The biaxial strain in the (001) plane at which the volume per atom of Hf4TiN5 (I4/mmm) reaches 11.17 Å³, within 0.01 Å³, is sought by calculations with r2SCAN in VASP. No settings other than -0.5, 0, +0.5 and +1 % were considered in the runs.

The search is started at -0.5 %, which gives 11.09 Å³.
It is known that stretching a crystal usually gives it more volume. As the current value is too low, +0.5 % is run next and gives 11.26 Å³.
From the last two runs, a straight line suggests about -0.03 %. The closest setting available is 0 %, which yields 11.18 Å³.
The target is thus met within the tolerance after three runs.